Using rVV10 as run in the unnamed plane-wave code, calculations are performed for Ge2C3 (R3m) at several values of the biaxial strain in the (0001) plane until its density lies within 0.010 g/cm³ of 5.352 g/cm³. Runs can be carried out only at -3, -2, -1 and 0 %, so the answer has to be found among these settings.

The initial run is made at -1 % and gives 5.245 g/cm³. So far the value is too low. Since stretching a crystal usually lowers its density, the next setting should lie on the side that corrects this, and -3 % was chosen. It gave 5.452 g/cm³.

Drawing a straight line through the last two runs places the target near -2.0 %. The closest setting that can be used is -2 %, and there the result is 5.346 g/cm³. This result lies close enough to the target, so no further runs are needed.